**Finding the strain along [0001] under uniaxial stress at which SiO2 (P6_222) reaches a chosen uniaxial stress**

The task is to find the strain along [0001] under uniaxial stress at which SiO2 (P6_222) has a uniaxial stress of 1.70 GPa, to within 0.20 GPa, using calculations with PBEsol in ABINIT 10.8.3. Keep in mind that runs are available only at -1.6, -0.8, +0.8 and +1.6 %, so the answer has to be one of these values.

Our first run is at -1.6 %, and it comes out at -1.53 GPa.

Since the value is too low and more stretching needs more tensile stress, there is no need to test settings on the other side. The next run, at +0.8 %, produces 0.81 GPa.

The linear estimate based on the last two runs is about +1.71 %. Since +1.6 % is the nearest setting we have, we run there and find 1.64 GPa.

That is close enough to the target of 1.70 GPa, and the search stops after three runs.